How the biaxial strain in the (001) plane controls the volume per atom of ThPt2Ge2 (P4/nmm)

We seek the biaxial strain in the (001) plane at which ThPt2Ge2 (P4/nmm) has a volume per atom of 19.197 Å³. A deviation of 0.020 Å³ is accepted. The volume per atom is calculated with r2SCAN, using the unnamed plane-wave code. The choice of setting is limited. A run can be made at -1, 0, +1 and +2 % only.

A first calculation at 0 % yields 19.058 Å³.

The current value is too low. We recall that stretching a crystal usually gives it more volume. This points to +1 % as the next setting, and the calculation gives 19.211 Å³.

This meets the target. At +1 %, the value is 19.211 Å³, close enough to 19.197 Å³. The search took two runs.

By interpolation, the setting for exactly 19.197 Å³ is about +0.91 %.